## Na2O (antifluorite): finding the pressure that gives the wanted minimum optical phonon frequency

We calculate the minimum optical phonon frequency of Na2O (antifluorite) with PBEsol in VASP 6.6.1 at several values of the pressure, and stop when it reaches 276 cm⁻¹ within 2 cm⁻¹. At present the workflow accepts just the settings 0, 2.5, 5 and 7.5 GPa.

At 0 GPa, the first calculation yields 238 cm⁻¹. At the outermost setting the first run gives a value that is too low. The remaining candidates all lie on one side, and the next run, with 5 GPa, gives 267 cm⁻¹. A linear estimate from the last two runs puts the target near 6.6 GPa. We run the nearest available setting, 7.5 GPa, and get 277 cm⁻¹. This lies within the tolerance, and the search closes after three runs.